# In search of the right biaxial strain in the (0001) plane: the strain normal to the plane of Rh3Pb2S2 (R-3m)

Calculations with LDA, performed in SIESTA, are used to locate the biaxial strain in the (0001) plane at which Rh3Pb2S2 (R-3m) has a strain normal to the plane of 0.814 %, within 0.200 %. Within this study, a crystal can be computed at -2, -1, +1 and +2 % only.

An initial run is made at -2 %, and it gives 1.648 %.

It is well established that a crystal that is stretched in a plane usually gets thinner across it. As the current result was too high, the setting +1 % was the sensible next choice, and it returned -0.762 %.

A straight line through the previous two results meets the target at approximately -1.0 %. Running at the nearest available setting, -1 %, gives 0.792 %.

The result falls within the tolerance, which concludes the search.

For reference, all of the runs discussed so far are collected in the following table, in the sequence in which they were made.

```
strain (%)  normal strain (%)
-2                      1.648
1                      -0.762
-1                      0.792
```